# Screening crystals of space group I4/mmm for a wanted value of Debye temperature

The task is to pick from 10 crystals of space group I4/mmm one whose Debye temperature is 507.1 K, to within 10.0 K. I run MACE-MPA-0 calculations in MACE for one candidate after another. I start from the volumes per atom found in earlier calculations, listed here for each candidate.

```
candidate    volume per atom (Å³)
La2As                      28.630
Zr3Hf2N5                   12.009
V7Ir                       13.483
Pb5Se4S                    29.664
Mn3Ga2Co6Si                11.559
K5Sr2Bi3                   44.770
Ba2HfTe4                   38.591
CoPd8                      15.048
Ba3Sc2O6                   17.305
Ce2CuO4                    13.428
```

I choose using a trend from earlier results for crystals of space group I4/mmm: where the volume per atom is larger, the Debye temperature is mostly lower.

I start with CoPd8, whose Debye temperature comes out as 303.2 K. The value is too low, so the next candidate is Mn3Ga2Co6Si, with a smaller volume per atom of 11.559 Å³. It yields 500.5 K. This is the crystal I was looking for, found after two runs.